### Picking a crystal with a set band gap from crystals that contain cadmium

The question is which of 11 crystals that contain cadmium has a band gap of 0.5 eV, within 0.1 eV. The band gap is calculated with PBE+D3(BJ) in CP2K, one candidate at a time. All calculations start from structures already relaxed with PBEsol.

The table lists the known mean atomic mass for each candidate.

| candidate | mean atomic mass (u) |
|---|---|
| MgCdC2O6 (R-3) | 25.67 |
| Zn2Cd4Se3S3 (Pc) | 76.12 |
| MgZn2CdGe2O8 (Imm2) | 38.62 |
| ZnAl4CdO8 (Cm) | 29.55 |
| CdZnS2 (R3m) | 60.48 |
| Zn2Cd2TeSe2S (P3m1) | 84.15 |
| MgZn4CdO6 (R3) | 41.19 |
| Zn2Cd4Se3S3 (Pm) | 76.12 |
| CdPbS2 (R-3m) | 95.93 |
| SrCd2Ag (P4/mmm) | 105.08 |
| ZnCd3HgTe5 (Cm) | 124.12 |

To pick the next candidate, it helps that earlier results for crystals that contain cadmium show the band gap mostly falling as the mean atomic mass rises: a higher mean atomic mass tends to mean a smaller band gap.

A first run on MgZn4CdO6 yields 0.9 eV.

Since the result is above the target, I picked CdZnS2, with a higher mean atomic mass of 60.48 u, and got 1.4 eV.

That moved away from the target for CdZnS2, so the rule based on mean atomic mass clearly has limits. With the last result too high, Zn2Cd2TeSe2S follows (mean atomic mass 84.15 u, which is higher), and it gives 0.4 eV.

This crystal matches 0.5 eV within tolerance, which ends the search.